**The biaxial strain in the (100) plane at which MoP2 (Cmc2_1) reaches a chosen strain normal to the plane**

Using PBEsol in the unnamed plane-wave code, we calculate the strain normal to the plane of MoP2 (Cmc2_1) at several values of the biaxial strain in the (100) plane until it reaches -0.6 %, within 0.1 %. Here the available settings are -2, -1, +1 and +2 %, and results exist for no others.

A first calculation at +2 % yields -1.2 %. As the value we have is too low, we use the fact that a crystal that is stretched in a plane usually gets thinner across it to decide where to go next. This points to +1 %, for which the calculation gives -0.6 %. With this result inside the tolerance, the search is finished.